## Finding a crystal with a chosen bulk modulus among crystals that contain europium

SevenNet-0 calculations in SevenNet, one candidate at a time, are used to find which of 13 crystals that contain europium has a bulk modulus of 40 GPa to within 5 GPa.

Known volumes per atom of the candidates, from earlier calculations:

```
candidate,volume per atom (Å³)
KEuHfNbO6 (P4_2/mmc),13.79
SrEuSe2 (P4/mmm),30.37
EuSnAsN (P3m1),23.38
Eu3GaO (Pm-3m),24.47
EuFe2AsP (I4mm),16.22
EuAlGa3 (I4mm),21.10
EuZrS2F2 (P4mm),16.09
EuScMn4P4 (P2/m),16.01
Eu2SeO (R-3m),22.32
EuNb2O6 (P4/mmm),14.25
SrEuNF (R3m),18.47
Eu2TeSe (R-3m),32.33
EuPbTe2 (R-3m),35.66
```

For crystals that contain europium, earlier results link volume per atom and bulk modulus: where the volume per atom is larger, the bulk modulus is mostly lower. This sets the order of the search.

The search starts at Eu2SeO, which gives a bulk modulus of 63 GPa.

Too high, so a crystal with a larger volume per atom is next: Eu3GaO (volume per atom 24.47 Å³). It gives 60 GPa.

Above target. Next is SrEuSe2, with a larger volume per atom of 30.37 Å³: 43 GPa.

This crystal matches the target within the tolerance, which ends the search after three runs.